Calculations with PBEsol in ABINIT are run on 13 crystals that contain silicon in turn. The aim is a band gap of 4.768 eV. The tolerance is 0.200 eV. PBE was used for an earlier relaxation of the crystal structures.

The search uses the known mean atomic mass of each candidate, given below.

\begin{tabular}{lrr}
\hline
candidate & structure & mean atomic mass (u) \\
\hline
ZrSiO4 & I4\_1/a & 31 \\
SiGe & zinc blende & 50 \\
Ti3TaSi3Ge & Pm & 60 \\
SiO2 & P4\_12\_12 & 20 \\
NbWSi2Ge2 & P4mm & 80 \\
Si4GeSnN8 & Pm & 30 \\
OsSi & P2\_13 & 109 \\
TiSiC2 & P6\_3mc & 25 \\
CaSc2Si2O8 & P-3c1 & 24 \\
Si5GeSn2 & R3m & 56 \\
SnSiO4 & F-43m & 35 \\
Sc2SiGeO7 & Cm & 28 \\
YRu3SiSn & P-6m2 & 90 \\
\hline
\end{tabular}

The choice of candidates is guided by earlier results for crystals that contain silicon. In these, the band gap is mostly smaller when the mean atomic mass is higher.

1. The search starts with TiSiC2. The result is 1.130 eV.
2. This result is too low. The next candidate therefore has a lower mean atomic mass. It is SiO2, with a mean atomic mass of 20 u. Its result is 5.510 eV.
3. This result is too high. The next candidate therefore has a higher mean atomic mass. It is CaSc2Si2O8, with a mean atomic mass of 24 u. Its result is 4.673 eV.

The target of 4.768 eV is met by this crystal. The search stops after three runs.